The question here is which thickness of a film with (111) faces gives Mg2Ge (antifluorite) an ionisation energy of 3.31 eV, to within 0.01 eV. Calculations with PW91, run in Quantum ESPRESSO 7.5, are used to answer it. All calculations start from structures that were relaxed earlier with PBEsol. The possible settings for a run are limited to 7.3, 11, 14.7 and 18.4 Å, so the answer has to be found among these values.

We begin at 7.3 Å, which yields 3.39 eV. The value obtained at the extreme setting used first is too high. This leaves only the settings on one side to be examined, beginning with 11 Å, for which the calculation gives 3.31 eV. With this the target of 3.31 eV is met within the tolerance, and the search is complete.